## Finding the biaxial strain in the (11-20) plane that gives HfTi2CN2 (P3m1) a chosen volume per atom

In this search, the setting that changes is the biaxial strain in the (11-20) plane, and the goal is a volume per atom of 10.056 Å³ for HfTi2CN2 (P3m1), within 0.030 Å³. All runs use PET-OMAD-S in UPET. It helps to keep in mind that the calculations cover just -4.5, -3, -1.5 and 0 %, and nothing beyond these settings.

A first calculation at -4.5 % yields 9.624 Å³.

It is known that stretching a crystal usually gives it more volume. Because the result obtained so far is too low, the next run uses -1.5 %, and it yields 10.042 Å³. That result lies within the tolerance, and the search ends here, after two runs.